Crystals of four elements screened for a given bulk modulus

The question was which of 11 crystals of four elements would give a bulk modulus of 166.37 GPa, with a tolerance of 7.00 GPa. Candidates were calculated one after the other with PET-MAD-S 1.6 in UPET. Before the search began, we collected the volume per atom of each candidate from earlier calculations, as shown in the table.

```
candidate,structure,volume per atom (Å³)
Ti3VWSi3,P6_322,14.7
Si4Ge2SnC3,R3m,15.4
Al3CuIrMo3,P3m1,15.6
Zn4CdSeS4,R3m,21.3
Al5GaIn2As8,I-4m2,24.2
ZrTaNb2N4,P-6m2,11.0
ScAl4Ga3N8,Pm,11.3
Th2BrN2Cl,P2_1/m,20.6
GaInAsN,Pm,18.8
Ta2NbWO8,P2/m,11.6
GaInTlSb3,Imm2,33.7
```

Earlier results for crystals of four elements showed that those with a larger volume per atom mostly had a lower bulk modulus, and this guided the choice of candidates.

The first candidate was ZrTaNb2N4, whose bulk modulus came out at 241.45 GPa. The result was above the target, and we moved to a larger volume per atom with GaInAsN (18.8 Å³), which gave 88.46 GPa. Drawing a straight line through the last two results gave a volume per atom of about 14.8 Å³ for the target. We chose Ti3VWSi3, whose volume per atom of 14.7 Å³ was nearest among those left, and obtained 164.42 GPa. This was the crystal we had been looking for, and the search ended there.